### Which pressure brings CrSi2 (P6_422) to the target density?

Using PBE in VASP, we look for the pressure at which CrSi2 (P6_422) has a density of 5.039 g/cm³, give or take 0.006 g/cm³. The settings we can compute are limited to 0, 1.5, 3 and 4.5 GPa.

The first run, at 4.5 GPa, gives 5.153 g/cm³.

With the value too high at this point, the physics helps: pressure raises the density. Following that, the next setting is 1.5 GPa, which gave 5.080 g/cm³.

A straight line through the last two runs reaches the target at about -0.2 GPa. The nearest available setting is 0 GPa, which gives 5.042 g/cm³.

This meets the target of 5.039 g/cm³ within the tolerance, so no further runs are needed.